# Target maximum zone-centre phonon frequency without LO shift of BC2N (Pmm2) and the corresponding strain along [010] under uniaxial stress

We require the strain along [010] under uniaxial stress that brings the maximum zone-centre phonon frequency without LO shift of BC2N (Pmm2) to 1216.60 cm⁻¹ (tolerance 0.40 cm⁻¹). Runs were made with VASP at the PBE level. Calculations can only be run at the following settings: 0, +1.5, +3 and +4.5 %.

The first run, at 0 %, gives 1213.91 cm⁻¹.

Starting from an extreme setting produced a value that is too low, so every remaining candidate lies on the opposite side. Running +1.5 % next yields 1216.32 cm⁻¹.

This is within tolerance of the target, so the search ends after two runs.